## Search over strain along [100] under uniaxial stress for a chosen transverse strain of BaSrGa8 (C2/m)

The target was a transverse strain of 0.483 % for BaSrGa8 (C2/m), within 0.060 %, reached by varying the strain along [100] under uniaxial stress. The calculations used PBE in GPAW 26.7.0. Runs were possible only at -2, -1, +1 and +2 %.

A first calculation at +2 % returned -0.712 %.
It is known that a crystal that is stretched in one direction usually shrinks across it. Because the current value was too low, -1 % was chosen next. It gave 0.302 %.
A straight line through the last two runs reached the target at about -1.5 %. The nearest available setting, -2 %, gave 0.589 %.
Between -2 % and -1 %, adjacent among the available settings, the result passed through 0.483 %. Neither run was within the tolerance, however. The best was -2 % (0.589 %). Linear interpolation placed the target at roughly -1.6 %.

All runs described above are listed below in the order in which they were made.

| strain (%) | transverse strain (%) |
|---|---|
| 2 | -0.712 |
| -1 | 0.302 |
| -2 | 0.589 |